Among 10 crystals that contain zirconium, a crystal with a maximum zone-centre phonon frequency without LO shift of 265 cm⁻¹, within 30 cm⁻¹, is sought. Candidates are calculated one after the other with LDA in VASP.

Earlier calculations provide the volume per atom of every candidate, as shown below.

```json
[
  {"candidate": "ZrSe2", "structure": "CdI2 type", "volume per atom (Å³)": 23.495},
  {"candidate": "Ca2ZrTiS2O4", "structure": "I4mm", "volume per atom (Å³)": 15.725},
  {"candidate": "ZrTe2", "structure": "CdI2 type", "volume per atom (Å³)": 27.740},
  {"candidate": "ZrS2", "structure": "CdI2 type", "volume per atom (Å³)": 21.143},
  {"candidate": "ZrHfNi2Sn2", "structure": "R3m", "volume per atom (Å³)": 18.022},
  {"candidate": "ZrHfSi2O8", "structure": "I-4m2", "volume per atom (Å³)": 10.595},
  {"candidate": "Mg2ZrSnO6", "structure": "P4/mmm", "volume per atom (Å³)": 12.829},
  {"candidate": "ZrTiGe2O6", "structure": "I4mm", "volume per atom (Å³)": 12.655},
  {"candidate": "Zr2SN2", "structure": "P6_3/mmc", "volume per atom (Å³)": 13.993},
  {"candidate": "ZrC", "structure": "zinc blende", "volume per atom (Å³)": 15.805}
]
```

Earlier results for crystals that contain zirconium show that those with a larger volume per atom mostly have a lower maximum zone-centre phonon frequency without LO shift. This trend is used to guide the choice of candidates.

1. A first calculation was made for Zr2SN2, giving 641 cm⁻¹.
2. The last result lies above the target, which points to a crystal with a larger volume per atom. ZrS2, at 21.143 Å³, produces 327 cm⁻¹.
3. From a straight line through the last two points, the target is expected at a volume per atom of about 22.555 Å³. The run was made for ZrSe2, whose volume per atom of 23.495 Å³ is closest, giving 253 cm⁻¹.

The target of 265 cm⁻¹ is met by this crystal, so the search is ended here.